## Which pressure brings Mo4Te5Se3 (Pm) to the wanted density?

We look for the pressure at which the density of Mo4Te5Se3 (Pm) reaches 7.45 g/cm³, within 0.06 g/cm³, and answer this with rev-vdW-DF2 calculations in VASP 6.6.1. We restrict the search to 0, 2, 4 and 8 GPa, since the setup allows runs at these settings only.

At 0 GPa, the first calculation yields 7.32 g/cm³. The current value is too low, and pressure raises the density. The next run therefore uses 4 GPa and returns 7.88 g/cm³. The target lies between the results at 0 GPa and 4 GPa, so we run 2 GPa next, which lies between them. It gives 7.64 g/cm³. The results for the neighbouring settings 0 GPa and 2 GPa straddle 7.45 g/cm³, and neither is close enough. The search settles on 0 GPa, the closer of the two, with 7.32 g/cm³. A linear fit between them reaches the target at about 0.8 GPa.